Which of 8 films that contain oxygen has an ionisation energy of 4.95 eV, within 0.07 eV? To answer this, we run PBEsol calculations in the unnamed plane-wave code, one candidate at a time. Earlier calculations give the mean nearest-neighbour distance of each candidate, as listed below.

| candidate | crystal structure | film | mean nearest-neighbour distance (Å) |
|---|---|---|---|
| LaYO3(10-10) | R32 | 3.5 Å | 2.160 |
| LaTaO4(100) | I-4m2 | 10.0 Å | 2.003 |
| MgZnO2(10-10) | R-3m | 3.5 Å | 1.977 |
| Si5S2O8(10-10) | – | 7 Å, S at the surface | 1.700 |
| YAlO3(11-20) | R-3c | 10.5 Å | 1.932 |
| MoPbO4(001) | I4_1/a | 6.0 Å | 1.889 |
| Y10Se2O13(100) | – | 11 Å, Se at the surface | 2.238 |
| LiTaO3(11-20) | R3c | 10.3 Å | 1.891 |

For films that contain oxygen, earlier results link a larger mean nearest-neighbour distance to a lower ionisation energy in most cases, and this guides the choice. Our first calculation treats LaTaO4(100) and gives an ionisation energy of 5.55 eV. Since the last value is too high, the next candidate is LaYO3(10-10), with a larger mean nearest-neighbour distance of 2.160 Å. We obtain 4.97 eV. The search stops here, after two runs, because this crystal meets the target closely enough.